### Setting the basal-plane lattice thermal conductivity at 300 K of SiC (wurtzite) by strain along [0001] under uniaxial stress

For SiC (wurtzite), I searched for the strain along [0001] under uniaxial stress that gives a basal-plane lattice thermal conductivity at 300 K of 570.3 W/(m K), within 7.0 W/(m K). The runs used PBEsol in GPAW 26.7.0. Any run would have to use one of -2.4, -1.2, 0, +1.2 and +2.4 %.

I started at 0 %. That gives 502.9 W/(m K). The value is below the target. With a single run the direction is unclear, so I tried +1.2 %. That gives 463.6 W/(m K). From the last two runs, a linear estimate gives about -2.1 %. The closest available choice is -2.4 %. The result there is 572.4 W/(m K). This one is within the tolerance. The search is finished.